## Solution sheet: share of Ti replaced by Zr and the lattice parameter c of TiSiGe (Fdd2)

Task: find the share of Ti replaced by Zr at which TiSiGe (Fdd2) has a lattice parameter c of 8.43 Å, within 0.01 Å. The runs use r2SCAN in the unnamed plane-wave code. The choice of setting is limited to 0, 8.33, 12.5 and 25 %.

First run: 25 %. Result: 8.55 Å.

The first run sat at an end of the range. Its value was too high. So only the settings on one side are left. We try 12.5 % next and get 8.49 Å.

The value moved toward the target but did not reach it. A run further on, at 8.33 %, gives 8.47 Å.

This moved toward the target, but not far enough. The next run is at 0 %. It gives 8.43 Å.

The value lies within the tolerance, so we stop.

The runs are collected in the following table, in the order they were made.

| share replaced (%) | c (Å) |
|---|---|
| 25 | 8.55 |
| 12.5 | 8.49 |
| 8.33 | 8.47 |
| 0 | 8.43 |